Among 12 crystals that contain cobalt, we seek one with a Young's modulus of 132.42 GPa ± 3.00 GPa, computing candidates in turn with EAM using LAMMPS 22 Jul 2025. From earlier calculations, the candidates have the following volumes per atom:

| candidate | structure | volume per atom (Å³) |
|---|---|---|
| Fe8CoNi3 | P-3m1 | 11.434 |
| Fe2Co3Ni2Pd | Pmm2 | 11.750 |
| CoNiPt2 | Cm | 12.739 |
| Co6NiPt | P-6m2 | 11.351 |
| Co3Ag2 | R-3m | 13.689 |
| Co3Cu | R-3m | 11.312 |
| Fe3CoNi5Pt3 | Pmmm | 11.816 |
| CoAg | WC type | 14.279 |
| Al6Co | C2/m | 14.953 |
| Fe7Co4Ni3 | P4mm | 11.442 |
| CoNi2Cu2 | R-3m | 11.319 |
| FeCo3Ni3Pd5 | P31m | 12.926 |

Earlier results show that crystals that contain cobalt with a larger volume per atom mostly have a lower Young's modulus. The selection follows this trend. First, Fe2Co3Ni2Pd is calculated: 138.77 GPa. Since the value lies above the target, we turn to CoNiPt2, whose volume per atom is larger at 12.739 Å³. It gives 159.72 GPa. The step to CoNiPt2 went the wrong way, showing that the volume per atom is not all that counts. We continue. Since the value lies above the target, we turn to CoAg, whose volume per atom is larger at 14.279 Å³. It gives 124.29 GPa. The linear estimate is a volume per atom of about 13.926 Å³. Co3Ag2, whose volume per atom is 13.689 Å³, comes nearest and gives 132.40 GPa. With this result, the crystal matching 132.42 GPa is found.